We search 11 crystals that contain nitrogen for an effective hole mass of 0.493 mₑ within 0.030 mₑ. The effective hole mass of each candidate is calculated separately with LDA in CP2K. The geometries used here come from an earlier relaxation with PBE.

We list the band gap of the candidates in the table below. The values are taken from earlier calculations.

| candidate | structure | band gap (eV) |
|---|---|---|
| Mg2SiSnN4 | I-4 | 2.190 |
| Si2N2O | Cmc2_1 | 5.427 |
| ScAl2InN4 | P3m1 | 1.638 |
| AlGa7N8 | Cm | 1.942 |
| Sc3AlInN5 | R3m | 0.796 |
| Al3In4BN8 | Cm | 0.759 |
| YSc2N3 | Cmcm | 0.417 |
| Ga3InN4 | Pm | 0.798 |
| Sc2AlN3 | C2/m | 0.323 |
| Al3GaIn4N8 | Cm | 0.730 |
| Sc4AlInN6 | Pmmn | 0.831 |

Among crystals that contain nitrogen, a larger band gap mostly goes with a larger effective hole mass. This is known from earlier results. We use it to choose the next candidate.

1. The first calculation, for Ga3InN4, gives 0.284 mₑ.
2. The value lies below the target. The next choice is ScAl2InN4, with a larger band gap of 1.638 eV. It gives 0.815 mₑ.
3. Drawing a straight line through the last two results gives a band gap near 1.129 eV. Sc4AlInN6, with a band gap of 0.831 eV, is the nearest candidate left and yields 0.478 mₑ.

This value is within the tolerance. The search ends with this crystal, after three runs.